We calculate the volume per atom of Sr2HfRuO6 (P4/mmm) with SevenNet-l3i5 in SevenNet at several values of the biaxial strain in the (110) plane, and stop when it reaches 12.798 Å³ within 0.060 Å³. At present the workflow accepts just the settings -3, -1.5, 0, +1.5 and +3 %.

We begin with a run at 0 %, which gives 13.346 Å³. The result so far is too high. Since stretching a crystal usually gives it more volume, the search moves to -3 %, which gives 12.815 Å³. This lies within the tolerance, and the search closes after two runs.